### Which of the crystals of space group I-4 has the required Debye temperature

We searched 13 crystals of space group I-4 for a Debye temperature of 205 K (tolerance 20 K), calculating one candidate after another with PET-OMat-S in UPET 0.3.1.

The candidates with their known mean atomic mass:

```json
[
  {"candidate": "Si4PbC5", "mean atomic mass (u)": 38.0},
  {"candidate": "Al4SbAsP2", "mean atomic mass (u)": 45.8},
  {"candidate": "GaCuHg2Te4", "mean atomic mass (u)": 130.6},
  {"candidate": "CoAg2SiTe4", "mean atomic mass (u)": 101.6},
  {"candidate": "In2HgS4", "mean atomic mass (u)": 79.8},
  {"candidate": "Al2CuAgTe4", "mean atomic mass (u)": 92.0},
  {"candidate": "CaMgGaAgSe4", "mean atomic mass (u)": 69.7},
  {"candidate": "Si4GeC5", "mean atomic mass (u)": 24.5},
  {"candidate": "Si5PbN8", "mean atomic mass (u)": 32.8},
  {"candidate": "SiGe5N8", "mean atomic mass (u)": 35.9},
  {"candidate": "BaCaMo2O8", "mean atomic mass (u)": 41.4},
  {"candidate": "Ga5As4P", "mean atomic mass (u)": 67.9},
  {"candidate": "ZnCu2SiSe4", "mean atomic mass (u)": 67.1}
]
```

Earlier results for crystals of space group I-4 suggest that the Debye temperature is mostly lower where the mean atomic mass is higher, and the search uses this as a guide.

1. The first candidate is CoAg2SiTe4, with a Debye temperature of 164 K.
2. Below the target, hence a lower mean atomic mass: Al2CuAgTe4, with 92.0 u, gives 205 K.

This crystal matches the target of 205 K, and the search stops.